For Si3Sn (P-4m2) I look for the biaxial strain in the (001) plane that brings the strain normal to the plane to 0.87 % within 0.20 %. The runs are MACE-MPA-0 calculations done in MACE 0.3.16. The available settings are limited to -1.6, -0.8, +0.8 and +1.6 %. No other settings can be run.

The run at +0.8 % comes first and gives -0.87 %. Because a crystal that is stretched in a plane usually gets thinner across it, a value that is too low tells me which side to search. I choose -1.6 % and obtain 1.79 %. From the last two runs, a straight line points to about -0.77 %. At -0.8 %, the nearest available setting, the result is 0.90 %. This is within the tolerance, so I stop here.